**Which of the crystals of two elements reaches the wanted Fermi velocity**

The question here is which of 10 crystals of two elements has a Fermi velocity of 7.856 ×10⁵ m/s, within 0.300 ×10⁵ m/s. The Fermi velocity was calculated with WC in SIESTA, for one candidate at a time. Before these calculations, the structures were relaxed with a different method, PBE.

Before the search, the mean atomic mass of each candidate was already available. It is listed below.

```
candidate	structure	mean atomic mass (u)
RhSn	NiAs type	110.8
VNi3	I4/mmm	56.8
CoAg	R-3m	83.4
PtSn	NiAs type	156.9
InAg	WC type	111.3
PtSb	NiAs type	158.4
NiPd	R-3m	82.6
AlCo	CsCl type	43.0
Pt2Si	I4/mmm	139.4
Ni2Pd	Immm	74.6
```

For crystals of two elements, earlier results indicate that the Fermi velocity is mostly higher where the mean atomic mass is higher. The choice of candidates follows this trend. The search begins with Pt2Si. Its Fermi velocity is 10.542 ×10⁵ m/s. Since the result is too high, we moved to a lower mean atomic mass and calculated RhSn (110.8 u), obtaining 7.911 ×10⁵ m/s. This crystal therefore meets the requirement, and no further candidates need to be calculated.